We look among 13 crystals that contain copper for one with a bulk modulus of 60 GPa, within 1 GPa. Each candidate is calculated separately with PET-MAD-S 1.6+D3(BJ) in UPET.

Previous calculations have already given the formation energy of all candidates, summarised below.

| candidate | structure | formation energy (eV/atom) |
|---|---|---|
| Cd2CuAg3Ge2Te8 | C2 | −0.19 |
| Al4Cu4TeSe3S4 | P1 | −0.81 |
| CdCu2SiSe4 | I-42m | −0.46 |
| In2Cu2SeS3 | C2 | −0.65 |
| Al4Cu4Te3SeS4 | P1 | −0.71 |
| ZnBeGaCuS4 | I-4 | −0.98 |
| Al2CuAgSe4 | I-4 | −0.72 |
| GaCd2CuS4 | I-42m | −0.79 |
| Ga6Cu2AsP3Te4 | Fmm2 | −0.39 |
| CuC2N3 | Cmcm | 0.28 |
| Ga6Cu2As3PTe4 | Fmm2 | −0.38 |
| ZnCu2SiSeS3 | Cm | −0.67 |
| In3CuP2Te2 | P-4m2 | −0.34 |

Previous results for crystals that contain copper indicate that the bulk modulus is mostly lower when the formation energy is higher. That helps us choose among the candidates.

1. For In2Cu2SeS3, the first crystal we calculate, the bulk modulus is 70 GPa.
2. The value exceeds the target. Next is CdCu2SiSe4, with a higher formation energy, namely −0.46 eV/atom. The calculation gives 67 GPa.
3. The value exceeds the target, so In3CuP2Te2, with a higher formation energy of −0.34 eV/atom, comes next and gives 58 GPa.
4. Drawing a straight line through the last two results, we expect the target at a formation energy of roughly −0.37 eV/atom. We take Ga6Cu2As3PTe4 (−0.38 eV/atom) and obtain 60 GPa.

This crystal matches the target of 60 GPa, and the search ends after four runs.